Our goal was a volume per atom of 13.81 Å³, within 0.02 Å³, for CaZrO3 (cubic perovskite). The question was which pressure gave this, and we found out by calculation with rigid-ion Morse in LAMMPS. We restricted ourselves to 0, 1.5, 3 and 6 GPa, because no calculations could be carried out at any other setting.

The first run, at 0 GPa, gave 14.03 Å³. At this point the value was too high. We knew that pressure lowers the volume per atom, so we chose 3 GPa as the next setting, on the side that this pointed to. It gave 13.81 Å³. This was within the tolerance, so the search stopped here.